## Al2InAs2P (Imm2): finding the biaxial strain in the (010) plane that gives a chosen strain normal to the plane

The task is to find the biaxial strain in the (010) plane that gives Al2InAs2P (Imm2) a strain normal to the plane of 1.60 %, to within 0.10 %. The strain normal to the plane is calculated with PET-MAD-S 1.6 in UPET. Only the settings -2.4, -1.2, +1.2 and +2.4 % can be computed.

The first run, at +1.2 %, gives -0.74 %.
The current value is too low. Since a crystal that is stretched in a plane usually gets thinner across it, the setting should move accordingly. The next run uses -1.2 %. Its value is 0.75 %.
By a linear estimate, the target lies at about -2.6 %. The closest setting we can use is -2.4 %, which gives 1.58 %.
The tolerance is satisfied. The search therefore ends.